## Which biaxial strain in the (001) plane gives Zn4Si2GeSnN8 (P1) the right volume per atom

So, for Zn4Si2GeSnN8 (P1): which biaxial strain in the (001) plane brings its volume per atom to 11.41 Å³, to within 0.03 Å³? We'll work it out with PBE, using VASP 6.6.1. We can only run it at -3, -2, -1 and 0 %, so those are the settings to pick from.

First try: 0 %, which gives 11.64 Å³. So far the result is too high. The physics helps here: stretching a crystal usually gives it more volume. Following that, we pick −2 %, which comes out at 11.35 Å³.

Somewhere between −2 % and 0 % is where we want to be. At −1 %, which lies in that range, we get 11.49 Å³. We end up between −2 % and −1 %, two adjacent settings whose results straddle 11.41 Å³. Neither is close enough. If we pick the nearer, that's −2 % at 11.35 Å³, and a straight line between the two results crosses the target at around −1.6 %.